This entry seeks the thickness of a hydrogen-capped film with (11-20) faces at which GeSiC2 (R3m) has an ionisation energy of 4.86 eV. A deviation of 0.01 eV is accepted. The runs use PBEsol in VASP. Each run must use one of the settings 4.7, 6.3, 7.9 and 9.5 Å.

Run one is at 7.9 Å. It gives 4.79 eV. This falls short of the target. A second setting is tried to see the trend. At 9.5 Å the result is 4.76 eV. The search went the wrong way. Going to the other side, at 6.3 Å, gives 4.86 eV. This lies within the tolerance, and the search ends.